# Change in volume per atom as a selection criterion for yttrium-doped crystals

A change in volume per atom of 1.40 %, within 0.09 %, is the target of this search among 10 yttrium-doped crystals. For each candidate, the change in volume per atom is obtained from a separate PET-OMat-S calculation in UPET. The following table lists the distance to the site's neighbours of every candidate, as known from earlier calculations.

```
candidate  crystal structure                     defect  mean distance to neighbours (Å)
ScGaN2                  R-3m  Y-doped, cell of 28 atoms                             2.32
ScPt3             Cu3Au type  Y-doped, cell of 32 atoms                             2.89
SrTiO3                  P4mm  Y-doped, cell of 30 atoms                             2.70
ThWB4                   Cmmm  Y-doped, cell of 24 atoms                             2.89
Zr4HfO10                I4/m  Y-doped, cell of 60 atoms                             2.31
LuMnCoSi2              I-4m2  Y-doped, cell of 25 atoms                             3.08
Sc2O3                   C2/m  Y-doped, cell of 45 atoms                             2.27
Ba2ZnTeO6              Fm-3m  Y-doped, cell of 30 atoms                             2.79
CeCo2Si2              I4/mmm  Y-doped, cell of 25 atoms                             3.09
BaZrO3                I4/mcm  Y-doped, cell of 40 atoms                             2.23
```

The choice of candidates is guided by earlier results for yttrium-doped crystals, in which a larger distance to the site's neighbours mostly goes with a smaller change in volume per atom.

The calculation of Y-doped ScPt3 is carried out first and gives 1.17 %. This result is below the target, so a crystal with a smaller distance to the site's neighbours is taken next: Y-doped Ba2ZnTeO6, whose distance to the site's neighbours is 2.79 Å. It gives −0.95 %. The calculation of Y-doped Ba2ZnTeO6 does not follow the rule of thumb, as the result moved away from the target. Other factors besides the distance to the site's neighbours are thus involved, and the search continues. A smaller distance to the site's neighbours is sought in the next candidate because the last result lies below the target. This leads to Y-doped BaZrO3, with 2.23 Å, which gives 1.35 %. This is within the tolerance around the target of 1.40 %, so this crystal is the one sought. The search is ended after three runs.